Determination of the biaxial strain in the (111) plane that yields a prescribed in-plane stress in GaCo (CsCl type)

A sequence of runs with OFR2 in VASP is carried out to identify the biaxial strain in the (111) plane at which the in-plane stress of GaCo (CsCl type) equals 2.56 GPa within 0.60 GPa. The settings considered here are restricted to -1.5, -0.75, +0.75 and +1.5 %.

An initial run is made at -0.75 % and results in -3.08 GPa. It is known that more stretching needs more tensile stress. With the current value too low, the calculation was therefore repeated at +1.5 %, which yielded 5.77 GPa. A linear estimate from the last two runs places the target near +0.68 %. The closest setting available is +0.75 %, and it yields 2.94 GPa. The target is thus reached within the tolerance, and the search was completed after three runs.